Determination of the strain along [111] under uniaxial stress that gives BeTe (zinc blende) the required phonon-limited hole mobility at 300 K along the stress

Calculations with PBEsol in Quantum ESPRESSO are carried out at several settings of strain along [111] under uniaxial stress in order to determine where the phonon-limited hole mobility at 300 K along the stress of BeTe (zinc blende) reaches 425.80 cm²/(V s), within 20.00 cm²/(V s). The mobility also draws on other calculations: HSE06 bands from VASP, and GGA electron–phonon couplings from Quantum ESPRESSO. Runs can be carried out at -1, -0.5, 0, +0.5 and +1 % only.

The search begins at 0 %, where the result is 619.46 cm²/(V s). As the value is too high and its dependence on the setting is not yet known, the next run is made at +1 %, with the result 392.63 cm²/(V s).

As the values at 0 % and +1 % lie on either side of the target, +0.5 % is taken as the next setting, with the result 439.64 cm²/(V s). The deviation from 425.80 cm²/(V s) is within the tolerance. The search is therefore complete after three runs.

All runs discussed in this section are collected in the following table, ordered as they were made.

| strain (%) | phonon-limited hole mobility at 300 K along the stress (cm²/(V s)) |
|---|---|
| 0 | 619.46 |
| 1 | 392.63 |
| 0.5 | 439.64 |